At which strain along [100] under uniaxial stress does the minimum direct gap of SiO2 (rutile) reach 5.58 eV, to within 0.01 eV? We answer this with PBEsol calculations in Quantum ESPRESSO. We can run the calculations at -3, -2, -1 and 0 %, and at no other settings.

At 0 %, the first result is 5.37 eV.

An extreme setting was used first, and the result was too low. The remaining candidates all lie on one side of it. Next is -1 %, with a result of 5.43 eV.

A straight line through the last two runs reaches the target at about -3.5 %. The nearest available setting is -3 %, which gives 5.58 eV.

This is within the tolerance, so the search ends here.

All of the runs mentioned so far are collected below in the order they were made.

```
strain (%)	minimum direct gap (eV)
0	5.37
-1	5.43
-3	5.58
```